We want the pressure at which VCuBr2F (P2/m) has a maximum atomic spin moment of 2.33 μB. A tolerance of 0.01 μB is allowed. The runs use PBEsol in GPAW. The setting is limited to a fixed set. It can take 0, 2.5, 5 and 10 GPa, and nothing in between.

At 5 GPa, the first run gives 2.42 μB.

That is above the target. A single run cannot tell the direction, so we also try 10 GPa. It gives 2.32 μB.

This meets the target of 2.33 μB. The search took two runs.

An exact value of 2.33 μB would need about 9.50 GPa, by interpolation between the runs.